# Finding the biaxial strain in the (001) plane that gives Ca2Sn3Pb3 (P-4m2) a chosen strain normal to the plane

What biaxial strain in the (001) plane gives Ca2Sn3Pb3 (P-4m2) a strain normal to the plane of 1.0 %, within 0.2 %? PET-OMAD-S calculations in UPET provide the answer. The choice is limited to -1.5, -0.75, +0.75 and +1.5 %, since runs are possible only there.

Starting at +1.5 %, the value is −1.9 %. So far the result is too low, and a crystal that is stretched in a plane usually gets thinner across it. The search therefore continues with −0.75 %, giving 1.0 %. The search therefore ends, since the result is within the tolerance.